## Finding the share of N replaced by P at which Ta3Mo3N4 (P4mm) reaches a target density of states near the Fermi level

We want the share of N replaced by P at which Ta3Mo3N4 (P4mm) has a density of states near the Fermi level of 0.335 states/eV per atom. A tolerance of 0.005 states/eV per atom is allowed. The runs use PBEsol in Quantum ESPRESSO 7.5. The setting is limited to a fixed set. It can take 0, 6.25, 12.5 and 25 %, and nothing in between.

At 6.25 %, the first run gives 0.348 states/eV per atom.

The result lies above the target. To see which way to move, we run at 12.5 %. The value there is 0.387 states/eV per atom.

Wrong direction. Next run: 0 %, on the other side. Result: 0.334 states/eV per atom.

This is within the tolerance. The search ends after three runs.